The question now is at which biaxial strain in the (100) plane the density of BaMnSb2 (I4/mmm) reaches 6.38 g/cm³, to within 0.02 g/cm³. I answer it with PBEsol calculations in VASP 6.6.1. I can only run the calculation at -2.4, -1.2, 0, +1.2 and +2.4 %, so I will restrict the search to these settings.

The first run, at 0 %, gives 6.29 g/cm³.

The value so far is too low. Since stretching a crystal usually lowers its density, I move to -2.4 %, which gives 6.49 g/cm³.

If the value changed linearly, the target would be reached at about -1.1 %. The closest available setting is -1.2 %. It gives 6.39 g/cm³.

This is close enough to the target of 6.38 g/cm³, and the search ends after three runs.